We are looking among 16 crystals that contain caesium for one with a mean nearest-neighbour distance of 2.7979 Å, give or take 0.0400 Å. Candidates are calculated one by one with PBEsol in GPAW 26.7.0. Here is the known mean atomic mass for every candidate.

```
candidate             mean atomic mass (u)
Cs2MnTlF6 (Fm-3m)                     63.9
Cs2PdCl4 (P4/mmm)                     73.4
CsKS (P4/nmm)                         68.0
Cs2GeI3Cl3 (R3m)                      91.7
Cs2NaInF6 (Fm-3m)                     51.8
Cs2PtF6 (P-3m1)                       63.9
Cs5RbI6 (P-3m1)                      126.0
Cs4AgRhC4 (P-3m1)                     79.0
CsNaF2 (R-3m)                         48.5
CsGeI2Cl (Pmm2)                       99.0
Cs2Pb2Br5Cl (I4/mmm)                 111.5
CsGeI2Cl (Pmmm)                       99.0
CsTlH2 (R-3m)                         84.8
CsRbPdCl6 (F-43m)                     59.7
CsRbMnF6 (F-43m)                      43.0
Cs4Au4I3Br9 (Amm2)                   121.0
```

Among crystals that contain caesium, those with a higher mean atomic mass mostly have a larger mean nearest-neighbour distance as well, judging by earlier results. That shapes which candidate we try.

1. We start with CsRbPdCl6. Its mean nearest-neighbour distance is 2.5901 Å.
2. Too low. Next is Cs2PdCl4, whose mean atomic mass is higher at 73.4 u, and it gives 2.6408 Å.
3. The straight line through the two most recent results hits the target at about 115.9 u in mean atomic mass. Nearest remaining is Cs2Pb2Br5Cl, at 111.5 u, giving 3.1277 Å.
4. From the last two runs, a linear estimate suggests a mean atomic mass near 85.7 u. CsTlH2 is closest among the rest at 84.8 u, and it comes out at 2.6956 Å.
5. A linear estimate from the last two points lands at about 91.1 u for mean atomic mass. The closest remaining candidate is Cs2GeI3Cl3 (91.7 u), which gives 2.7837 Å.

So this is the one, and the search ends here.